The density of TiVSi4 (F222) should reach 4.424 g/cm³ within 0.010 g/cm³. The biaxial strain in the (100) plane is varied to find the point. Method: PET-OMat-S, program: UPET 0.3.1. The choice is limited to -3.6, -2.4, -1.2 and 0 %. Runs at other settings are not possible.

First setting 0 %. The value comes out as 4.338 g/cm³. The result is too low. From physics, stretching a crystal usually lowers its density. That points to -2.4 % as the next setting. -2.4 % gives 4.512 g/cm³.

By a straight line through the last two results, the target lies near -1.2 %. -1.2 % is the closest setting available. It yields 4.425 g/cm³. This is close enough. The search is complete after three runs.